# Biaxial strain in its plane as a means of setting the mean nearest-neighbour distance of NiCuO4 (single layer)

The aim is to find the biaxial strain in its plane at which NiCuO4 (single layer) has a mean nearest-neighbour distance of 1.857 Å, to within 0.001 Å. Calculations were carried out with PBEsol in the unnamed plane-wave code. Only the following settings can be computed: 0, +1, +2 and +3 %.

A first calculation at +3 % gives a value of 1.867 Å. So far the value is too high. It is known that stretching a crystal usually moves its atoms apart. The search therefore continues with +2 %, and the result is 1.862 Å.

A straight line through the last two runs reaches the target at about +1.0 %. The nearest available setting, +1 %, gives 1.857 Å. The result is within the tolerance, so no further runs are needed. The search required three runs in total.